The task is to find the share of As replaced by Sb at which Al2GaAs2P (Cm) has a lattice parameter a of 13.9127 Å, within 0.0400 Å, using r2SCAN in the unnamed plane-wave code. The choice is limited to 0, 25, 50, 75 and 100 %, since runs are possible only there.

The search starts at 75 %, which gives 13.7010 Å.

Too low, but a single run gives no direction. A second run at 100 % gives 13.8913 Å. The result is within the tolerance, and no further run is needed.